We seek the pressure at which NiSe (NiAs type) has a maximum zone-centre phonon frequency without LO shift of 255.85 cm⁻¹. A deviation of 3.00 cm⁻¹ is accepted. The maximum zone-centre phonon frequency without LO shift is calculated with PBEsol, using SIESTA. Calculations are available only at the following settings: 0, 2.5, 5 and 7.5 GPa.

The first setting is 0 GPa. It gives 218.85 cm⁻¹. The value from the first run is too low. That run used the outermost setting, so nothing lies further in that direction. We therefore turn to 5 GPa, and obtain 256.28 cm⁻¹. That value falls within the tolerance, and the search stops here. If we interpolate between the runs, exactly 255.85 cm⁻¹ corresponds to about 4.94 GPa.